This section seeks the strain along [1-100] under uniaxial stress that brings the band gap of CaMg2Bi2 (P-3m1) to 0.513 eV within 0.005 eV, using a series of PBE calculations in FLEUR MaX-R8.1. The geometries were not optimised in this step, having previously been relaxed with PBEsol. The set of settings at which calculations were possible is limited to -1, -0.5, 0, +0.5 and +1 %.

A first run is made at 0 %, giving 0.562 eV. This value is too high. Since a single run does not indicate in which direction to proceed, a second calculation is made at +1 %, which yields 0.511 eV. The result is therefore within the tolerance, and the search concludes. An interpolation between the runs places the exact value of 0.513 eV at approximately +0.961 %.